The aim here is to find the biaxial strain in the (001) plane at which the density of MoGe2 (I4/mmm) equals 8.56 g/cm³ to within 0.01 g/cm³. The calculations use PBE as implemented in GPAW. Calculations are available only at -0.5, 0, +0.5 and +1 %.

A first calculation at 0 % yields 8.70 g/cm³. So far the value is too high. It is known that stretching a crystal usually lowers its density. The next run accordingly used +0.5 % and obtained 8.63 g/cm³. A linear estimate from the last two runs places the target near +1.00 %. The closest setting that can be used is +1 %, and it yields 8.57 g/cm³. The value falls within the tolerance, which ends the search after three runs.